## Pressure needed to reach a target lattice parameter c in CuPd2Sn (P4/mmm)

For CuPd2Sn (P4/mmm), the question is which pressure gives a lattice parameter c of 3.7486 Å, within 0.0010 Å. Calculations with HSE06, run in the unnamed plane-wave code, are used to answer it. Keep in mind that runs exist only for 0, 2, 4 and 6 GPa, so the answer must be one of these settings.

The search starts at 0 GPa, and the value there is 3.7725 Å.

The value so far is too high. Since pressure usually shortens the lattice parameters, the next setting to try is 4 GPa, which gives 3.7552 Å.

A straight line through the last two runs reaches the target at about 5.5 GPa. The nearest available setting is 6 GPa, which gives 3.7479 Å.

This meets the target within the tolerance, and the search stops after three runs.